### Finding the strain along [010] under uniaxial stress that gives Nb2Mo2CN3 (P2/m) a target volume per atom

Task: find the strain along [010] under uniaxial stress at which the volume per atom of Nb2Mo2CN3 (P2/m) reaches 10.72 Å³, within 0.01 Å³. Each run calculates the volume per atom with SevenNet-0 in SevenNet 0.13.0. Each run must use one of the following settings: -2, -1, 0, +1 and +2 %.

At -2 %, the first calculation gives 10.68 Å³.

It is known that stretching a crystal usually gives it more volume. As the value so far is too low, -1 % is chosen next and yields 10.72 Å³. The tolerance is met, which completes the search after two runs.